The aim was to find which of 11 crystals that contain aluminium had an effective electron mass of 0.066 mₑ, within 0.010 mₑ. The effective electron mass was calculated for one candidate at a time with PBEsol in VASP 6.6.1. The band gap of each candidate was known from earlier calculations and is listed below.

\begin{tabular}{lr}
\hline
candidate & band gap (eV) \\
\hline
Al2In3N5 (Cm) & 0.69 \\
Al5In3As8 (P3m1) & 0.56 \\
Al3In2Sb5 (Imm2) & 0.58 \\
Sc5AlN6 (P-6m2) & 0.68 \\
Al4As3P (I-42m) & 1.24 \\
Al2Ga2SbAsP2 (C2) & 0.86 \\
Al5InN6 (P4/mmm) & 2.21 \\
AlIn2BN4 (Cm) & 0.65 \\
Al2Ga2InP5 (I-4m2) & 1.23 \\
Y2Sc2Al3N7 (Cm) & 0.88 \\
AlGa2BiO6 (Cm) & 2.07 \\
\hline
\end{tabular}

The choice of the next candidate was guided by earlier results for crystals that contain aluminium: in these, a larger band gap was mostly found together with a larger effective electron mass.

Y2Sc2Al3N7 was taken as the first candidate. Its effective electron mass was 0.398 mₑ.

To bring the value down, a smaller band gap was needed. Al5In3As8, with a band gap of 0.56 eV, came next and gave 0.060 mₑ.

This crystal satisfied the target within the tolerance, and no further candidates were checked.